### The pressure at which YbWSnO6 (P4mm) reaches the target volume per atom

For YbWSnO6 (P4mm), the volume per atom is to be brought to 13.63 Å³, within 0.03 Å³, by varying the pressure. Calculations with SevenNet-0 in SevenNet supply the values. Runs can be performed at 0, 3, 6 and 9 GPa and at no other settings.

Starting at 0 GPa, the calculation returns 13.89 Å³. So far the result is too high. It is known that pressure lowers the volume per atom. The search therefore moves to 3 GPa, which gives 13.64 Å³. The search ends here, after two runs. The result is within the tolerance.